Using RPBE in SIESTA, the work function is calculated candidate by candidate until one of the 9 films that contain nitrogen comes within 0.060 eV of 2.809 eV. The table below lists the mean nearest-neighbour distance of each candidate, taken from earlier calculations.

| candidate | crystal structure | film | mean nearest-neighbour distance (Å) |
|---|---|---|---|
| VN(10-10) | NiAs type | 9.5 Å | 2.035 |
| WMo2N3(101) | – | 8 Å, W at the surface | 1.975 |
| ZrN(001) | rock salt | 6.9 Å | 2.247 |
| TiMo2N3(101) | – | 8 Å, Ti at the surface | 1.970 |
| VMo2N3(101) | – | 8 Å, V at the surface | 1.938 |
| MoN(101) | – | 8 Å, Mo at the surface | 1.973 |
| Ti2N(001) | rutile | 7.6 Å | 2.023 |
| Ti7C2N5(100) | C2/m | 9.4 Å | 2.044 |
| TiMoN2(11-20) | P-6m2 | 5.2 Å | 1.989 |

Among films that contain nitrogen, a larger mean nearest-neighbour distance has mostly gone with a smaller work function in earlier results, and the search uses this as a guide.

For TiMo2N3(101), the first candidate, the result is 3.234 eV.

That is too high, so a crystal with a larger mean nearest-neighbour distance comes next: Ti2N(001), with 2.023 Å. It gives 2.488 eV.

A linear estimate from the last two results gives a mean nearest-neighbour distance of about 2.000 Å. With 1.989 Å, TiMoN2(11-20) is the closest of the remaining crystals, and it yields 2.803 eV.

Here the search is complete. This is the crystal that matches 2.809 eV.